Which of 15 crystals of two elements has a density of 4.6 g/cm³, to within 0.2 g/cm³? To answer this, the density is calculated for individual candidates in turn, using PBE in the unnamed plane-wave code.

The table below lists the known mean atomic mass for each candidate.

```
candidate,mean atomic mass (u)
BaH (I4/mmm),69.2
Be2P (I4_1/amd),16.3
KRu4 (P6/mmm),88.7
RuS (zinc blende),66.6
Ba2Ca (P6/mmm),104.9
NaF (Pm-3n),21.0
In6O (P4/mmm),100.7
GaSi (Cmcm),48.9
Si5Ge (P6/mmm),35.5
Zr3Si (Fm-3m),75.4
Mg3Sb2 (P-3m1),63.3
NiH3 (Cu3Au type),15.4
ZnS (P4_12_12),48.7
BaCu3 (Cu3Au type),82.0
Ta4H3 (Pm-3m),103.8
```

Earlier results for crystals of two elements show that those with a higher mean atomic mass mostly have a higher density. This guides the choice of the next candidate. The search begins with ZnS. Its density is calculated as 4.0 g/cm³. To raise the result, the next crystal has a higher mean atomic mass: GaSi, at 48.9 u. Its calculation gives 4.6 g/cm³. This is the crystal that was sought, and the search ends.